## Adjusting the strain along [0001] under uniaxial stress to set the Fermi velocity of CoPtO2 (R-3m)

We sought the strain along [0001] under uniaxial stress at which the Fermi velocity of CoPtO2 (R-3m) reaches 5.966 ×10⁵ m/s, within 0.060 ×10⁵ m/s, using PBE calculations in VASP 6.6.1. The crystal structures used in these calculations had previously been relaxed at the PBEsol level. Runs can be carried out only at 0, +1, +2 and +3 %, with no intermediate settings.

Starting at 0 %, we obtain 6.451 ×10⁵ m/s.

With the first run placed at one end of the range of settings and its result too high, all remaining candidates lie on a single side. Among them, +2 % comes next, and it gives 5.543 ×10⁵ m/s.

According to a linear estimate from the last two runs, the target is reached at about +1.1 %. At +1 %, the closest available setting, we find 5.952 ×10⁵ m/s.

With this result inside the tolerance, the search stops, having taken three runs in total.